## Finding the biaxial strain in the (0001) plane that gives Al2SeS (P-6m2) the wanted band gap

For Al2SeS (P-6m2), we search for the biaxial strain in the (0001) plane that gives a band gap of 1.60 eV, within 0.01 eV. Each run uses r2SCAN+D3(BJ) in GPAW. All structures come from a prior relaxation with PBE+D3(BJ). The workflow accepts only 0, +0.75, +1.5 and +2.25 % as settings, so the answer has to come from this list.

We start at +2.25 % and get 1.46 eV. Our first run sits at an extreme setting, and its value comes out too low. Only settings on one side remain, so we try +0.75 % next, which gives 1.56 eV.

The linear estimate from the last two runs points to about +0.15 %, so we run the nearest setting, 0 %, and get 1.60 eV. The result falls within the tolerance, and we stop after three runs.